# Matching a wanted maximum zone-centre phonon frequency without LO shift within crystals that contain rubidium

Out of 11 crystals that contain rubidium, which has a maximum zone-centre phonon frequency without LO shift of 506.7 cm⁻¹, within 50.0 cm⁻¹? I computed candidates one after another with PBEsol in VASP. Earlier calculations give the volume per atom of each candidate:

```
candidate                  volume per atom (Å³)
Rb4HCl3 (P4/mmm)                         33.635
RbBe2BO3F2 (R32)                         12.571
RbCaF3 (cubic perovskite)                17.521
Rb2PtS2 (Immm)                           25.628
Rb4ZrSe4 (P-43m)                         36.882
CsRbHfI6 (F-43m)                         41.954
Rb2PtH6 (Fm-3m)                          16.613
RbYTiO4 (I4mm)                           15.553
RbSbF6 (R-3)                             16.489
Cs3RbI4 (Im-3m)                          44.935
Rb2PtF6 (P-3m1)                          16.258
```

Earlier results for crystals that contain rubidium show that a larger volume per atom mostly goes with a lower maximum zone-centre phonon frequency without LO shift, which guides the choice here.

1. First up: CsRbHfI6, giving 152.0 cm⁻¹.
2. As the value fell short of the target, Rb4HCl3, whose volume per atom is smaller at 33.635 Å³, was calculated next and gave 531.0 cm⁻¹.

It matches 506.7 cm⁻¹, which ends the search after two runs.